The question here is which of 15 crystals that contain titanium has a density of states near the Fermi level of 0.70 states/eV per atom, within 0.04 states/eV per atom. The density of states near the Fermi level is calculated one candidate at a time with PBEsol in SIESTA 5.4.2. The following table shows the volume per atom of the candidates, which is known from earlier calculations.

| candidate | volume per atom (Å³) |
|---|---|
| TiNbCu2 (P4mm) | 14.232 |
| Ti3FeS6 (R-3) | 15.596 |
| Ti3Al2W (P4/mmm) | 15.954 |
| ZrTiSi2 (Pmn2_1) | 16.002 |
| TiTa2Si2 (P4/mbm) | 15.205 |
| ZrTiSiGe (Pm) | 16.632 |
| TiNi2Sn (Heusler) | 13.699 |
| TiC (rock salt) | 9.940 |
| Ti3Sn (Pm-3n) | 17.533 |
| Ti2Ga (P6_3/mmc) | 15.703 |
| Ti4PC (I-4m2) | 15.278 |
| TiC (P6_3mc) | 11.589 |
| TiAl2W (Pmmm) | 15.391 |
| ZrTiTa2Si4 (Pmmm) | 15.676 |
| Ti4C3N (R-3m) | 9.798 |

Earlier results for crystals that contain titanium show that those with a larger volume per atom mostly also have a higher density of states near the Fermi level. This was used to guide the choice of candidates. The first calculation is for TiNi2Sn and gives 0.65 states/eV per atom. The value is too low. The next choice is therefore TiNbCu2, which has a larger volume per atom of 14.232 Å³, and its result is 0.52 states/eV per atom. Against the rule of thumb, TiNbCu2 gives a value further from the target. So the volume per atom is only a rough guide, and more candidates are tried. Since the result is below the target, a crystal with a larger volume per atom is chosen next. This is TiTa2Si2, whose volume per atom is 15.205 Å³, and it gives 0.28 states/eV per atom. With TiTa2Si2, the value moved away from the target instead of closer, which shows that the volume per atom does not decide everything. The search therefore continues. Since the result is below the target, a crystal with a larger volume per atom is chosen next. This is Ti3Sn, whose volume per atom is 17.533 Å³, and it gives 1.65 states/eV per atom. The last two results give a straight line. The target lies at a volume per atom of about 15.919 Å³. Of the candidates left, Ti3Al2W is closest (15.954 Å³). It gives 0.67 states/eV per atom. With this value inside the tolerance, this crystal is the one that was looked for.